Which of 13 crystals that contain tantalum has a band gap of 2.73 eV, within 0.20 eV? The band gap is calculated with RPBE in Quantum ESPRESSO 7.5, one candidate at a time. All crystal structures had been relaxed with PBE before these calculations. The mean atomic mass of each candidate, known beforehand, is listed below.

```
candidate   structure  mean atomic mass (u)
RbTaCuN2        P-4m2                    72
ScTaO4          I-4m2                    48
TaW              Cmmm                   182
ScTaO4           P2/c                    48
YTaO4           I-4m2                    56
TaAlO4           P2/c                    45
TaAgO3         P4/mbm                    67
NaLiTaNbO6         C2                    40
YTaO4            P2/c                    56
Ta2AsP           Imm2                   117
LaTaO4          I-4m2                    64
TaNbN2          P-6m2                    75
TaAlO4          I-4m2                    45
```

Earlier results for crystals that contain tantalum show that those with a higher mean atomic mass mostly have a smaller band gap. This guides the choice of candidates. TaAlO4 (P2/c) comes first and gives 3.71 eV. Above the target. Next is RbTaCuN2, whose mean atomic mass is higher at 72 u, with a result of 0.00 eV. Below the target. Next is ScTaO4 (I-4m2), whose mean atomic mass is lower at 48 u, with a result of 2.85 eV. This crystal matches the target value 2.73 eV, so the search stops after three runs.